## Adjusting the biaxial strain in the (100) plane to set the band gap of Zn2CdHgS4 (Cm)

At which biaxial strain in the (100) plane does the band gap of Zn2CdHgS4 (Cm) reach 1.01 eV, within 0.01 eV? We answer this with a series of AM05 calculations in SIESTA. Because the runs could be performed only at -3, -2, -1 and 0 %, the search for the wanted value is restricted to these settings.

We begin at 0 %, which yields 1.03 eV. With the first run at a limit of the range and its value too high, the search could move in one direction only. It turned next to -1 %, and the result was 1.01 eV. This lies within the tolerance, so the search ends here.